This search determines the biaxial strain in the (010) plane that gives KBa4Sb3O (I4/mcm) a density of 4.90 g/cm³ within 0.01 g/cm³. Each run is a SevenNet-l3i5 calculation in SevenNet. Results can be obtained for -2.25, -1.5, -0.75 and 0 %, and for no setting in between or beyond.

The search begins at 0 %, which gives 4.77 g/cm³. The next run uses −0.75 % and gives 4.81 g/cm³. It was chosen because the value so far is too low and stretching a crystal usually lowers its density.

A linear estimate based on the last two runs gives roughly −2.44 %. The next run uses −2.25 %, nearest to that, and yields 4.90 g/cm³. The run at −2.25 % gives 4.90 g/cm³, which meets the target of 4.90 g/cm³ after three runs.